## A crystal with a chosen band gap from among crystals that contain chlorine

Which of 11 crystals that contain chlorine has a band gap of 1.1 eV, within 0.1 eV? Calculations with PBE in VASP answer this, one candidate at a time.

Earlier calculations provide the formation energy for every candidate, as collected below.

<table>
<tr><th>candidate</th><th>structure</th><th>formation energy (eV/atom)</th></tr>
<tr><td>Ag3BrCl2</td><td>P-6m2</td><td>-0.3969</td></tr>
<tr><td>Zr2Pb2N3Cl3</td><td>Pmm2</td><td>-0.6521</td></tr>
<tr><td>Ba2NCl</td><td>R-3m</td><td>-1.3131</td></tr>
<tr><td>CaHCl</td><td>P6_3/mmc</td><td>-1.4453</td></tr>
<tr><td>Rb2Sn2I3Cl3</td><td>Pmmm</td><td>-1.1892</td></tr>
<tr><td>Cu2PbP2Cl2</td><td>Fmm2</td><td>-0.2447</td></tr>
<tr><td>Li2AgCl3</td><td>C2/m</td><td>-1.3570</td></tr>
<tr><td>Be2GaN2Cl</td><td>P-6m2</td><td>-0.4175</td></tr>
<tr><td>Rb3BrCl2</td><td>P-6m2</td><td>-1.8922</td></tr>
<tr><td>CsAu3AsCl</td><td>P3m1</td><td>-0.3926</td></tr>
<tr><td>Rb4AgCl5</td><td>Immm</td><td>-1.6306</td></tr>
</table>

Earlier results for crystals that contain chlorine show that those with a higher formation energy mostly have a smaller band gap. This guides the choice among the candidates. Taking Rb4AgCl5 as the first candidate, we obtain a band gap of 2.8 eV. Being too high, this points towards a higher formation energy. The candidate Rb2Sn2I3Cl3, with a formation energy of -1.1892 eV/atom, gives 0.2 eV. A straight line through the last two results puts the target at a formation energy of about -1.3420 eV/atom. Of the candidates left, Li2AgCl3 comes nearest, with -1.3570 eV/atom, and it gives 3.0 eV. A linear estimate through the last two points gives a formation energy of about -1.2431 eV/atom for the target. The remaining candidate closest to this is Ba2NCl, with -1.3131 eV/atom, and the calculation gives 1.1 eV. At 1.1 eV, the result for Ba2NCl falls within the tolerance, and no further candidates need to be calculated.